Which of 9 crystals of space group I-4 has a minimum direct gap of 0.63 eV, within 0.08 eV? The minimum direct gap is calculated with PBEsol in VASP 6.6.1, one candidate at a time.

The volume per atom of each candidate is known from earlier calculations:

<table>
<tr><th>candidate</th><th>volume per atom (Å³)</th></tr>
<tr><td>AlGaAu2S4</td><td>20.549</td></tr>
<tr><td>LiAgB2S4</td><td>15.108</td></tr>
<tr><td>BaSrZrTiO6</td><td>13.235</td></tr>
<tr><td>AlGaAg2Te4</td><td>29.867</td></tr>
<tr><td>LiIn2AgTe4</td><td>32.665</td></tr>
<tr><td>AlGaAg2S4</td><td>20.793</td></tr>
<tr><td>NaLaAu4O8</td><td>13.385</td></tr>
<tr><td>AlTlAg2S4</td><td>22.713</td></tr>
<tr><td>AlGaCu2S4</td><td>18.175</td></tr>
</table>

The volume per atom serves as a guide here, since earlier results for crystals of space group I-4 show that a larger volume per atom mostly comes with a smaller minimum direct gap.

Starting with LiAgB2S4, the minimum direct gap comes out at 2.36 eV. The value exceeds the target, so the next candidate has a larger volume per atom. AlGaAg2Te4, at 29.867 Å³, gives 0.65 eV. That is the crystal sought. Search complete after two runs.